At what strain along [001] under uniaxial stress does the minimum direct gap of Ba2HfPbO6 (P4/mmm) reach 1.09 eV, to within 0.03 eV? We answer this with calculations using RPBE in GPAW. Structural relaxation was done beforehand, with r2SCAN. Calculations can only be run at the following settings: -2.4, -1.2, 0, +1.2 and +2.4 %.

Starting at +2.4 %, we obtain 0.64 eV. At the extreme setting the value is too low. With no setting further out to try, the search has to continue on the opposite side, and 0 % is the next candidate. Its result is 0.93 eV.

A linear estimate from the last two runs puts the target at about -1.3 %. The nearest setting we can use is -1.2 %, giving 1.09 eV. This result is close enough to the target, so no further runs are needed.